# Screening crystals of space group I-4 for a wanted minimum direct gap

Using PBE in CP2K 2026.2, we calculate the minimum direct gap of 12 crystals of space group I-4 one by one until one comes within 0.06 eV of 2.60 eV. We relaxed the structures with r2SCAN first and then ran the calculations on them.

Here are the candidates with their known mean atomic mass:

```
candidate  mean atomic mass (u)
LuHf2TaO8                 70.07
Ca2WTeO8                  43.30
Hf2TaAlO8                 57.74
LaHf2TaO8                 67.07
Zn4SiGeO8                 35.02
ScHf2TaO8                 59.24
Zn4SiSnO8                 38.31
Ba2WTeO8                  59.51
Sr2WTeO8                  51.22
WPb2TeO8                  71.15
YHf2TaO8                  62.90
HfZn4SiO8                 42.58
```

To choose among the candidates, we lean on earlier results for crystals of space group I-4. In those, a higher mean atomic mass mostly came with a larger minimum direct gap.

We start with YHf2TaO8, which gives 4.04 eV.

Too high, so the next candidate should have a lower mean atomic mass. We take Zn4SiGeO8 (35.02 u) and get 2.47 eV.

Drawing a straight line through the last two points, the target should be near a mean atomic mass of 37.33 u. We take Zn4SiSnO8 (38.31 u), the nearest one left, and get 1.94 eV.

Zn4SiSnO8 does not follow the rule of thumb: its result moved away from the target. So the mean atomic mass is not everything, and we continue. To bring the value up, we choose a crystal with a higher mean atomic mass, namely Sr2WTeO8 (51.22 u). The result is 3.31 eV.

From the last two results, a straight line suggests a mean atomic mass of about 44.53 u. Among the remaining crystals, Ca2WTeO8 with 43.30 u is closest. It gives 3.23 eV.

The result is above the target, so we move to a lower mean atomic mass and try HfZn4SiO8, at 42.58 u. It gives 2.58 eV.

This crystal meets the target of 2.60 eV within the tolerance, and the search ends.